The question here is at which biaxial strain in the (010) plane the strain normal to the plane of Si5GeP8 (Pm) reaches -0.432 %, within 0.100 %. We answer it with PBE calculations in the unnamed plane-wave code. Only the following settings are available for runs: -3, -1.5, +1.5 and +3 %.

Our first setting is +3 %, which gives -0.883 %.

We know that a crystal that is stretched in a plane usually gets thinner across it. With the current value too low, the workflow steps to -1.5 % and obtains 0.491 %.

Drawing a straight line through the last two points puts the target near +1.5 %. We run at +1.5 %, the closest setting we can use, and get -0.417 %.

The result falls within the tolerance, which completes the search.